This experiment searches 15 crystals of three elements for a band gap of 4.982 eV, with a tolerance of 0.200 eV. The band gap of each candidate is obtained separately with PBE in ABINIT 10.8.3. The structures used here come from an earlier relaxation carried out with PBEsol.

For each candidate the mean atomic mass is known in advance. The table gives these values.

| candidate | mean atomic mass (u) |
|---|---|
| AgHgH3 (cubic perovskite) | 62 |
| NbWC2 (P4/mmm) | 75 |
| GaIn2P3 (P3m1) | 65 |
| HfSn3O8 (C2/m) | 55 |
| CaSnN2 (R-3m) | 47 |
| Ti3Ta5C4 (P3m1) | 91 |
| CsPbCl3 (Amm2) | 89 |
| Ti2SnC (P6_3/mmc) | 57 |
| ScInN2 (P4/mmm) | 47 |
| Zr2HfN4 (I-42d) | 60 |
| AlGa2Sb3 (I-4m2) | 89 |
| Al2AsP (P-4m2) | 40 |
| MgAl2O4 (spinel) | 20 |
| ZrSiO4 (F-43m) | 31 |
| YNbO4 (C2/c) | 41 |

Earlier work on crystals of three elements shows that a higher mean atomic mass is mostly found together with a smaller band gap, and this is used to direct the search.

First to be calculated is Al2AsP, with 1.242 eV. Too low. Moving to a lower mean atomic mass, the search takes MgAl2O4, whose mean atomic mass is 20 u, and obtains 5.372 eV. This is too high, so a crystal with a higher mean atomic mass is taken next: ZrSiO4, with 31 u. It gives 4.934 eV. This crystal meets the target of 4.982 eV, which concludes the search after three runs.